## A search of crystals of space group R-3m for a target density of states near the Fermi level

The task is to find, among 8 crystals of space group R-3m, a crystal whose density of states near the Fermi level is 0.360 states/eV per atom, allowing a deviation of 0.010 states/eV per atom. We calculate the candidates one after another with MS-B86bl in VASP 6.6.1. The following table gives the volume per atom for every candidate. These values were obtained in earlier calculations.

| candidate | volume per atom (Å³) |
|---|---|
| GeBi2Te2Se2 | 27.93 |
| AuPt | 15.90 |
| NiAu | 14.26 |
| Nb2AlN | 14.15 |
| Ti2AlN | 13.38 |
| AgAu | 17.07 |
| Zr2AlN | 16.52 |
| Hf2AlN | 15.70 |

Among crystals of space group R-3m, a larger volume per atom has mostly gone together with a lower density of states near the Fermi level in earlier results. This helps us decide which candidate to try next. To begin with, we calculate NiAu and find a density of states near the Fermi level of 0.779 states/eV per atom. This is too high, so we next choose a crystal with a larger volume per atom: AgAu, whose volume per atom is 17.07 Å³. It gives 0.272 states/eV per atom. A linear estimate from the last two results suggests a volume per atom of roughly 16.58 Å³. Among those left, Zr2AlN is the nearest, at 16.52 Å³. Its result is 0.360 states/eV per atom. Since the value lies within the tolerance, this is the crystal we set out to find. In total the search required three runs.